The aim is to find, among 14 indium-doped crystals, one whose change in volume per atom comes to 2.28 %, within 0.20 %. I ran r2SCAN in the unnamed code for one candidate at a time.

Each candidate's distance to the site's neighbours is known from earlier calculations and is given in the following table.

| candidate | crystal structure | defect | mean distance to neighbours (Å) |
|---|---|---|---|
| CoPtO2 | R-3m | In-doped, cell of 28 atoms | 2.0894 |
| SnPbSeS | R3m | In-doped, cell of 28 atoms | 2.9607 |
| GeSn | zinc blende | In-doped, cell of 32 atoms | 2.6311 |
| Mg2Zn2Hg3Te7 | Cm | In-doped, cell of 28 atoms | 2.8969 |
| HfGe2Sn | R3m | In-doped, cell of 28 atoms | 2.6793 |
| ZnCuAgSnTe4 | I-4 | In-doped, cell of 32 atoms | 2.8102 |
| MgAg2SnTe4 | I-42m | In-doped, cell of 40 atoms | 2.8470 |
| V2Mn2O7 | C2/m | In-doped, cell of 33 atoms | 2.1700 |
| Ba3Al3Ga2 | P6_3/mmc | In-doped, cell of 32 atoms | 2.8551 |
| Si7SnC8 | F-43m | In-doped, cell of 32 atoms | 2.1733 |
| AlRu | CsCl type | In-doped, cell of 32 atoms | 2.7529 |
| MgZnSi2O6 | R3 | In-doped, cell of 40 atoms | 2.0867 |
| Ag4SnBi | F-43m | In-doped, cell of 24 atoms | 3.3077 |
| Si3Ge2 | C2/m | In-doped, cell of 40 atoms | 2.5538 |

For indium-doped crystals, the earlier data suggest a pattern: the distance to the site's neighbours and the change in volume per atom mostly move in opposite directions. So when I needed a smaller change in volume per atom, I looked at candidates with a larger distance to the site's neighbours. I started with In-doped ZnCuAgSnTe4, whose change in volume per atom came out as -0.64 %. Too low. I picked In-doped Si7SnC8 next, with a smaller distance to the site's neighbours of 2.1733 Å, and obtained 2.73 %. To bring the value down, I turned to a crystal with a larger distance to the site's neighbours. That was In-doped Si3Ge2, at 2.5538 Å, which gave 1.11 %. After three runs, I stopped the search without a match. Judging from the results so far and the rule that guided the search, the wanted crystal should have a distance to the site's neighbours between 2.1733 Å and 2.5538 Å, but none of the untried candidates lies in that range. The closest result was that of In-doped Si7SnC8, at 2.73 %.